The task is to find the pressure that brings the minimum optical phonon frequency of NiSi2 (fluorite) to 353 cm⁻¹, within 3 cm⁻¹, using PBEsol in VASP. The runs available to us cover 0, 4, 8, 12 and 16 GPa, and nothing in between.

Starting with 0 GPa, the result is 310 cm⁻¹. Look at where we started: an end of the range, and the value was already too low. Only one direction is left, so we go to 4 GPa, which gives 325 cm⁻¹. A straight line through the last two runs hits the target at about 11.5 GPa. The nearest available setting is 12 GPa, and there we get 352 cm⁻¹. Here the result is inside the tolerance, and the search is done after three runs.